We screen 11 crystals of space group I-4 for a c-axis lattice thermal conductivity at 300 K of 41 W/(m K), allowing 2 W/(m K), with sequential PET-OMat-S calculations in UPET 0.3.1. Earlier calculations provide the transverse speed of sound of each candidate, listed in the following table.

<table>
<tr><th>candidate</th><th>transverse speed of sound (km/s)</th></tr>
<tr><td>ZnCu2GeSe4</td><td>2.3</td></tr>
<tr><td>LiPbBO4</td><td>2.5</td></tr>
<tr><td>BAsO4</td><td>3.5</td></tr>
<tr><td>GaCuHg2Se4</td><td>1.7</td></tr>
<tr><td>Sc2AlGaN4</td><td>4.0</td></tr>
<tr><td>BPO4</td><td>5.1</td></tr>
<tr><td>ScAl2GaN4</td><td>4.5</td></tr>
<tr><td>Hg2GeSnAs4</td><td>1.8</td></tr>
<tr><td>GaCuHg2S4</td><td>2.0</td></tr>
<tr><td>GaCuHg2Te4</td><td>1.6</td></tr>
<tr><td>Zn2GeSnAs4</td><td>2.5</td></tr>
</table>

Among crystals of space group I-4, earlier results indicate that the transverse speed of sound and the c-axis lattice thermal conductivity at 300 K mostly rise together, with a higher transverse speed of sound pointing to a higher c-axis lattice thermal conductivity at 300 K. This guides the search.

1. For ScAl2GaN4, the first candidate, the calculation gives 36 W/(m K).
2. This is too low, so we turn to a crystal with a higher transverse speed of sound: BPO4, with a transverse speed of sound of 5.1 km/s, gives 42 W/(m K).

With this result inside the tolerance, the search identifies this crystal and concludes after two runs.